## Finding the share of Pt replaced by Au that gives Pt (fcc) a wanted bulk modulus

I ask at which share of Pt replaced by Au the bulk modulus of Pt (fcc) reaches 207 GPa, within 6 GPa, and answer it with r2SCAN calculations in the unnamed code. Only the settings 0, 12.5, 50, 75 and 100 % are open to calculation.

Beginning with 12.5 %, I get 256 GPa.
Too high. To find the direction I need a second point, and at 75 % I obtain 179 GPa.
The linear estimate through the last two points is 52 %. Taking the nearest available setting, 50 %, I obtain 208 GPa.
This result lies close enough to 207 GPa, and the search ends after three runs.